**Band gap across crystals of space group F-43m: search for a target value**

Goal: a band gap of 4.91 eV (tolerance 0.20 eV) among 10 crystals of space group F-43m. Method: r2SCAN in VASP, one candidate per run. The crystal structures were relaxed beforehand with PBE.

Known mean atomic mass of the candidates:

```
candidate,mean atomic mass (u)
BaSrCrBiSe6,96
ZrSiO4,31
TiSiO4,23
MoTeS,85
SrCaHfBiO6,61
LiInIr4O8,73
TaMnAlCo,80
HfSiO4,45
ZnSO4,27
CsTiTlAgF6,61
```

I guide the choice by a trend seen in earlier results for crystals of space group F-43m: those with a higher mean atomic mass mostly have a smaller band gap.

1. Starting candidate: TaMnAlCo, result 0.40 eV.
2. To bring the value up, I picked ZnSO4, with a lower mean atomic mass (27 u), and got 4.92 eV.

This crystal is the one I was looking for.